How to set the biaxial strain in the (010) plane so that Ti2SiGe (C2/m) reaches a chosen mean nearest-neighbour distance

The question is at which biaxial strain in the (010) plane the mean nearest-neighbour distance of Ti2SiGe (C2/m) reaches 2.604 Å, within 0.001 Å. I answered it with MACE-MPA-0 calculations in MACE. For this one, runs can be done at -3.6, -2.4, -1.2 and 0 % and nowhere in between.

The run at 0 % is the starting point, and it yields 2.600 Å. Since the opening run sat at an extreme of the available settings and fell short, there is only one direction left to go. The next choice is therefore -1.2 %, which gives 2.604 Å. The result is within the tolerance around the target, which ends the search after two runs.